Searching among films with (110) faces for a chosen ionisation energy

We now ask which of 10 films with (110) faces has an ionisation energy of 5.738 eV, within 0.060 eV. The ionisation energy is calculated with PBE in GPAW, one candidate at a time.

From earlier calculations, the band gap of each candidate is already known. The values are listed below.

```
candidate     crystal structure                    film  band gap (eV)
NaCl(110)                     –  8 Å, Na at the surface            4.3
CuCl(110)           zinc blende                   9.6 Å            1.1
NbBO4(110)             I4_1/amd                   8.9 Å            2.7
NbNO(110)                I4_1md                   4.2 Å            1.1
ZnSe(110)           zinc blende                   8.0 Å            1.9
MgSnAs2(110)              I-42d                   4.3 Å            1.3
AlAgSe2(110)              I-42d                   8.5 Å            1.7
SiS2(110)                     –  14 Å, S at the surface            2.5
PbSe(110)             rock salt                   8.7 Å            1.1
CuBS2(110)                I-42d                   3.6 Å            2.1
```

In earlier results for films with (110) faces, crystals whose band gap is larger mostly have an ionisation energy that is higher. This gives us a reasonable order in which to try the candidates.

We start the search with PbSe(110) and obtain 4.529 eV.

The result is below the target. We therefore choose a candidate with a larger band gap, namely SiS2(110) at 2.5 eV, and obtain 6.774 eV.

From a linear estimate based on the last two runs, the target should lie at a band gap near 1.9 eV. The closest candidate left is ZnSe(110), with 1.9 eV. Its result is 5.731 eV.

The result lies within the tolerance, which makes this the crystal sought. No further candidates need to be checked.